Using PBEsol in GPAW 26.7.0, we calculate the minimum optical phonon frequency of 13 crystals of two elements one at a time until we find one that reaches 103.0 cm⁻¹ within 10.0 cm⁻¹. The table below gives the volume per atom of every candidate, taken from earlier calculations.

```
candidate        volume per atom (Å³)
TaAl3 (I4/mmm)                  15.64
MgTe (P6_3mc)                   33.33
CaSn (Cmcm)                     29.40
PtS (P4_2/mmc)                  18.35
TaSi2 (I4/mmm)                  14.46
AlSn3 (P4/mmm)                  23.89
PbTe (P6_3/mmc)                 41.22
ScCu2 (I4/mmm)                  14.60
GeO2 (Pbcn)                      9.29
HgTe (P3_221)                   29.84
LiC (Immm)                      11.57
AlAg (I4_1/amd)                 16.28
CdSe (wurtzite)                 28.02
```

Among crystals of two elements, a larger volume per atom has mostly gone together with a lower minimum optical phonon frequency in earlier results. We use this trend to decide which candidate to try next.

The search opens with HgTe, whose calculated minimum optical phonon frequency is 21.8 cm⁻¹.

Since the value is too low, the search turns to a smaller volume per atom, choosing AlSn3 (23.89 Å³). It gives 48.8 cm⁻¹.

A straight line through the last two results puts the target at a volume per atom of about 11.95 Å³. Of the crystals left, LiC comes nearest, with 11.57 Å³, and it gives 290.9 cm⁻¹.

A linear estimate from the last two results places the target near a volume per atom of 21.13 Å³. Among those left, PtS comes closest with 18.35 Å³, and the calculation gives 105.8 cm⁻¹.

That falls within the tolerance, so the search ends here with this crystal after four runs.